Target Fermi velocity among crystals that contain copper

The aim is to find, among 11 crystals that contain copper, one with a Fermi velocity of 10.12 ×10⁵ m/s (tolerance 0.30 ×10⁵ m/s). Candidates are calculated one by one using PBEsol in GPAW 26.7.0. The table below lists the volume per atom of each candidate, taken from earlier calculations.

| candidate | structure | volume per atom (Å³) |
|---|---|---|
| NiCu | P-3m1 | 10.90 |
| GaCu2Bi | P-6m2 | 18.00 |
| CdCuS2 | P3m1 | 20.42 |
| VCu2Ge | P4/mmm | 12.62 |
| CuIr2 | fluorite | 14.83 |
| CuIr | P3m1 | 13.02 |
| AlCoCu2 | P4/mmm | 11.49 |
| ZnCuO2 | P3m1 | 11.55 |
| NbCu | R-3m | 14.89 |
| ZrCu2Pd | P4/mmm | 14.76 |
| GaCuPt | half-Heusler | 15.55 |

For crystals that contain copper, earlier results link a larger volume per atom to a higher Fermi velocity in most cases, so candidates were chosen with this in mind. Starting with NiCu, the calculated Fermi velocity is 2.62 ×10⁵ m/s. To bring the value up, a candidate with a larger volume per atom is needed. GaCu2Bi, whose volume per atom is 18.00 Å³, gives 10.53 ×10⁵ m/s. To bring the value down, a candidate with a smaller volume per atom is needed. GaCuPt, whose volume per atom is 15.55 Å³, gives 9.30 ×10⁵ m/s. The search ended without a match. On the results gathered and the rule that guided the search, the wanted crystal should have a volume per atom between 15.55 Å³ and 18.00 Å³, but none of the untried candidates falls in that range. The closest result was that of GaCu2Bi, at 10.53 ×10⁵ m/s.